Our target is a mean nearest-neighbour distance of 2.331 Å, with a tolerance of 0.010 Å. The candidates are 16 crystals that contain platinum. We compute their mean nearest-neighbour distances one by one with LDA in SIESTA 5.4.2.

The mean atomic mass of each candidate is already known. It is listed below.

```
candidate     structure  mean atomic mass (u)
Pt3TeSe4S            Cm                   118
Pt2Te3S            P3m1                   134
Pt2Se3S            P3m1                   110
Pt2Mo              Immm                   162
CoNi2Pt            P2/m                    93
Co4NiCu2Pt         P2/m                    77
Pd3PtSiGe3           Pm                    95
LiAgPtH2           C2/c                    62
PtMoS4             P2/m                    70
Cu3Pt        Cu3Au type                    96
NbPt2Te2Se4        C2/m                   117
Al4AgPtRu2         R-3m                    77
CoPtIr2Si4           Pm                    94
V3Pt2Re3          P-6m2                   138
Ag3Pt3Si2          Pmmm                   121
ZrPtSe2S2          C2/m                    85
```

For crystals that contain platinum, earlier results link the mean atomic mass to the mean nearest-neighbour distance. A higher mean atomic mass mostly comes with a larger mean nearest-neighbour distance. The search follows this trend.

The first candidate is V3Pt2Re3. Its mean nearest-neighbour distance comes out as 2.625 Å. The last result lies above the target. We pick Cu3Pt, since its mean atomic mass of 96 u is lower. Its result is 2.563 Å. We are above the target. We therefore move to a lower mean atomic mass. The candidate LiAgPtH2 has 62 u and gives 1.828 Å. A straight line through the last two results puts the target at a mean atomic mass of about 85 u. Of the remaining crystals, ZrPtSe2S2 comes nearest, with 85 u. It gives 2.481 Å. That value is too high. A lower mean atomic mass should help, so we try PtMoS4 (70 u). The result is 2.392 Å. Consider the range that the search rule and the earlier results allow. The wanted mean atomic mass lies between 62 u and 70 u. We check the untried candidates against this range. None of them falls inside it. The best result remains 2.392 Å, obtained for PtMoS4.